# Which of the crystals that contain tantalum has the wanted heat capacity at 300 K

We seek, among 13 crystals that contain tantalum, a crystal whose heat capacity at 300 K is 18.9 J/(K·mol of atoms), to within 0.2 J/(K·mol of atoms). Candidates are calculated one after another with PBEsol in VASP. The table below lists the mean nearest-neighbour distance of each candidate, as known from earlier calculations.

```
candidate      structure  mean nearest-neighbour distance (Å)
TaNb3Ru4Sb4        P-43m                                2.650
Ta2VB6              R-3m                                1.954
HfTa3C4           P4/mmm                                2.227
TaAgO3              R-3c                                2.066
HfTaN2             P-3m1                                2.237
TaCo2Ir           P4/mmm                                2.611
TaNb3P4               C2                                2.514
TiTaRuW            F-43m                                2.707
TaN            NiAs type                                2.222
Ba2TaAlO6          Fm-3m                                2.146
TaNbRuW            F-43m                                2.740
TaNi3             I4/mmm                                2.536
TaC          zinc blende                                2.076
```

Earlier work on crystals that contain tantalum shows a common tendency. Those with the larger mean nearest-neighbour distance mostly also have the higher heat capacity at 300 K. The next candidate is chosen with this in mind.

For Ta2VB6, the first candidate, the calculation yields 16.4 J/(K·mol of atoms). The result falls short of the target. We therefore turn to TaN, whose mean nearest-neighbour distance of 2.222 Å is larger. Its value is 19.0 J/(K·mol of atoms). This meets the target of 18.9 J/(K·mol of atoms) within the tolerance. The crystal sought has been found after two runs.